The task: among 14 crystals that contain nickel, find one with a volume per atom of 14.2 Å³, within 0.4 Å³. Each candidate takes a PBE calculation in VASP 6.6.1, run one after another.

This table lists the known mean atomic mass of each candidate.

```
candidate      structure  mean atomic mass (u)
Dy6Zn4Ni13         Im-3m                 86.94
AlNi2Si           P4/mmm                 43.11
LiNiO2             Fd-3m                 24.41
Ni2Mo           P6_3/mmc                 71.11
MnNiSb      half-Heusler                 78.46
AlNi2Se2          I4/mmm                 60.46
TaMnAlNi           F-43m                 80.39
LiNiO2              Imma                 24.41
NiPdSiGe              Pm                 66.46
Al2Ni2Rh3P          Pbam                 63.88
SrIn4Ni             Cmcm                100.93
LuNi9Si4          I4/mcm                 58.25
HfTiNi2Si4            Pm                 57.01
Hf3Ni3Sb4          I-43d                119.86
```

Among crystals that contain nickel, a higher mean atomic mass mostly goes with a larger volume per atom, according to earlier results. This helps us choose.

Candidate one is LiNiO2 (Fd-3m), and its volume per atom is 8.6 Å³.

The result is below the target, so we move to a higher mean atomic mass. The crystal AlNi2Se2, at 60.46 u, gives 17.7 Å³.

The last two results give a linear estimate of about 46.59 u for the mean atomic mass. Of the remaining crystals, AlNi2Si, at 43.11 u, is nearest, and it gives 11.6 Å³.

A straight line through the last two results puts the target at a mean atomic mass of about 50.51 u. Of the crystals left, HfTiNi2Si4 (57.01 u) comes nearest, and it gives 14.4 Å³.

That matches 14.2 Å³ closely enough, and we have found our crystal.